The aim is to locate the biaxial strain in the (001) plane for which the in-plane stress of TaNb2C3 (Immm) comes to 13.0 GPa within 1.0 GPa, using r2SCAN in the unnamed code. Keep in mind that the available settings are limited to -2, -1, +1 and +2 %.

Starting at -1 %, the calculation yields -6.9 GPa.

Because more stretching needs more tensile stress, a result that is too low points toward +1 %. Running that setting gives 6.4 GPa.

Drawing a straight line through the two most recent points puts the target near +2.0 %, so the next run is at +2 %, the closest setting available, and it yields 12.4 GPa.

That is within the tolerance of the target, so the search stops here.